The question addressed here is at which biaxial strain in the (001) plane the volume per atom of Zr4Cr2C3N3 (P4mm) reaches 11.45 Å³, within 0.04 Å³, and it is answered by PBE calculations in VASP. Calculations are available only at -2, -1, 0, +1 and +2 %, so the answer can be given only in terms of these settings.

Starting at 0 %, the first run returns 11.63 Å³. It is established that stretching a crystal usually gives it more volume. As the value found up to this point is too high, the search continued at -1 %, where the calculation gave 11.45 Å³. No further calculation is required, as this result already lies within the tolerance.